The goal is a density of 6.6 g/cm³, with a tolerance of 0.2 g/cm³. We go through 12 crystals of space group P-3m1 one at a time and calculate the density with PBE in CP2K.

For all candidates, the mean atomic mass is available beforehand, as listed below.

```
candidate  mean atomic mass (u)
Lu3C2I                    112.6
RbAu3O2                   118.1
CoNiP2                     44.9
ZrTaC2                     74.0
SrZn2As2                   73.6
HfSiO4                     45.1
ScGa2InO6                  39.5
TaMoC2                     75.2
LaYGa2O6                   46.3
MnCdSe2                    81.3
NbBiTe2                   139.3
MgPb2Se2S                 104.8
```

The choice follows a trend in earlier results for crystals of space group P-3m1: where the mean atomic mass is higher, the density is mostly higher as well. The first candidate is MnCdSe2, with a density of 6.0 g/cm³. Too low, so we turn to MgPb2Se2S, whose mean atomic mass of 104.8 u is higher. It gives 6.6 g/cm³. This crystal matches the target of 6.6 g/cm³, so no further candidate is needed.